Among 12 crystals that contain silver, one with a Fermi velocity of 11.899 ×10⁵ m/s, within 0.300 ×10⁵ m/s, was sought. Each candidate was calculated in turn with SCAN in GPAW. These calculations used structures relaxed previously with PBEsol. The table below lists the known mean atomic mass of each candidate.

| candidate | mean atomic mass (u) |
|---|---|
| Al3Ag (Cu3Au type) | 47.20 |
| Al3Ag (I4/mmm) | 47.20 |
| ZnAg (CsCl type) | 86.62 |
| InAg3 (Cu3Au type) | 109.61 |
| AgAs (NiAs type) | 91.40 |
| LiInAg2 (Heusler) | 84.38 |
| YInAg2 (Heusler) | 104.87 |
| MgInAg2 (Heusler) | 88.72 |
| AlCuAg (half-Heusler) | 66.13 |
| Hf2Ag (I4/mmm) | 154.95 |
| ScInAg2 (Heusler) | 93.88 |
| AgAu (P4/mmm) | 152.42 |

Earlier results for crystals that contain silver showed that those with a higher mean atomic mass mostly had a lower Fermi velocity. This guided the choice of candidates.

For AgAs, the first candidate, the Fermi velocity came out as 7.498 ×10⁵ m/s. The value was below the target. A lower mean atomic mass was needed, and Al3Ag (I4/mmm), at 47.20 u, gave 13.589 ×10⁵ m/s. From the last two results, a linear estimate placed the target near a mean atomic mass of 59.46 u. The candidate closest to this, AlCuAg with 66.13 u, gave 11.942 ×10⁵ m/s. That result was within the tolerance, and the search among the crystals ended with this one.